## Candidates for a given band gap among crystals of space group P3m1 that contain nitrogen

The question addressed is which of 11 crystals of space group P3m1 that contain nitrogen has a band gap of 1.7 eV, within 0.1 eV. The band gap is calculated one candidate at a time with mBJ in VASP. The crystal structures had been relaxed with PBEsol before these calculations were made.

Known values of the mean atomic mass are available for every candidate, as listed here.

```
candidate,mean atomic mass (u)
YScAlN3,33.8
YScInN3,48.5
YAlInN3,45.5
YScGaN3,40.9
Al4GaBN6,22.7
GaAl3N4,25.8
Al5BN6,19.1
InAlN2,42.5
Y3GaN4,49.1
ZnSnN2,53.0
GaInN2,53.1
```

For crystals of space group P3m1 that contain nitrogen, it is known from earlier results that a higher mean atomic mass mostly goes with a smaller band gap. Candidates are chosen with this in mind.

A first calculation was made for YScInN3, giving 2.1 eV. The last result lies above the target, which points to a crystal with a higher mean atomic mass. ZnSnN2, at 53.0 u, produces 0.0 eV. From a straight line through the last two points, the target is expected at a mean atomic mass of about 49.4 u. The run was made for Y3GaN4, whose mean atomic mass of 49.1 u is closest, giving 1.8 eV. With this result, the crystal sought is identified, and the search is stopped.